# Finding the biaxial strain in the (10-10) plane that gives ZnO (wurtzite) a chosen density

For ZnO (wurtzite), we look for the biaxial strain in the (10-10) plane at which the density equals 5.82 g/cm³ within 0.01 g/cm³. Each run uses PET-OMAD-S in UPET 0.3.1. Our calculations admit no settings other than -3, -2, -1 and 0 %.

At 0 %, the starting point, the calculation yields 5.72 g/cm³. So far the value is too low. Given that stretching a crystal usually lowers its density, the search turns to -1 %, where the calculation yields 5.77 g/cm³. A straight line through the two latest runs meets the target near -2.0 %. The closest setting on offer is -2 %. It returns 5.82 g/cm³. The value falls within the tolerance, which concludes the search.

The following table lists every run described above, in the order in which it was made.

```
strain (%),density (g/cm³)
0,5.72
-1,5.77
-2,5.82
```